Here we search for the strain along [001] under uniaxial stress that gives W2Si3Ge (Pm) a density of 10.28 g/cm³, with a tolerance of 0.02 g/cm³, by running r2SCAN calculations in VASP 6.6.1. Runs are available at -3, -1.5, 0, +1.5 and +3 % and at no other settings.

A first calculation at 0 % yields 10.49 g/cm³. The result is too high, and stretching a crystal usually lowers its density. Following that, we choose +1.5 % for the next run and obtain 10.38 g/cm³.

The straight line through our last two points crosses the target near +2.9 %. Running at +3 %, the closest setting, gives 10.27 g/cm³. This is within the tolerance of the target, so the search ends here after three runs.